Goal: a minimum direct gap of 1.15 eV (within 0.01 eV) for MoTeSe (P6_3mc), to be reached by adjusting the biaxial strain in the (0001) plane. All runs used rev-vdW-DF2 in Quantum ESPRESSO. We could run the calculations at 0, +0.5, +1 and +1.5 %, and at no other settings.

A first calculation at 0 % gave 1.23 eV.

The first run had used a setting at one end of the range, and its result was too high. Only settings on one side were left, so +1 % came next. It gave 1.15 eV.

This result was close enough to the target of 1.15 eV, within the tolerance, and the search was finished.